Target: effective hole mass of 0.669 mₑ (tolerance 0.070 mₑ). Candidates: 12 crystals of 5 elements. Method: PBE, GPAW, one candidate per run.

Earlier calculations give the following band gap for each candidate.

| candidate | structure | band gap (eV) |
|---|---|---|
| Al6GaInB4As12 | P1 | 0.47 |
| Y3ZnTlAs3P | R3m | 0.98 |
| ScAlGaInS6 | R3 | 1.60 |
| BaSrHfTiO6 | Pmmm | 2.34 |
| NaTa2Ag3Sb2O12 | R3 | 1.84 |
| Y3ZnTlAsP3 | R3m | 0.97 |
| Mg3Cd3Te2SeS3 | P31m | 1.02 |
| HfSi2GeN4O2 | P1 | 3.72 |
| Hf4Ti2SiGeO16 | Pmmm | 1.50 |
| NaLiTaNbSe6 | R3 | 0.51 |
| Hf4SiGeSn2O16 | Pmmm | 1.91 |
| ZnCd3Te2SeS | Cm | 0.50 |

Trend used for selection, valid for crystals of 5 elements: a larger band gap usually goes with a larger effective hole mass, according to earlier results.

The first candidate is Y3ZnTlAsP3. Its effective hole mass is 0.813 mₑ.

The value is too high. ZnCd3Te2SeS, whose band gap is smaller at 0.50 eV, is calculated next and gives 0.164 mₑ.

The value is too low. NaLiTaNbSe6, whose band gap is larger at 0.51 eV, is calculated next and gives 0.572 mₑ.

Status: no match. Expected band gap range, from the results so far and the search rule: 0.51 eV to 0.97 eV. Untried candidates in that range: none. Closest result: NaLiTaNbSe6, with 0.572 mₑ.